## GaAs (zinc blende): reaching a target minimum direct gap by varying the thickness of a film with (110) faces

This search concerns GaAs (zinc blende). We want its minimum direct gap to come to 1.68 eV, within 0.05 eV, by choosing the thickness of a film with (110) faces. Each setting is calculated with HSE06@PBE in GPAW 26.7.0. The atomic positions and cells had already been relaxed with PBEsol. Settings in between cannot be run. The allowed settings are 4, 10, 16 and 22 Å.

The first setting tried is 4 Å. It yields 2.40 eV. The first run was made at an extreme setting. Its result was too high. That leaves only the settings on one side. The next choice is 10 Å, which gives 1.68 eV. The result agrees with 1.68 eV within the tolerance. The search ends after two runs.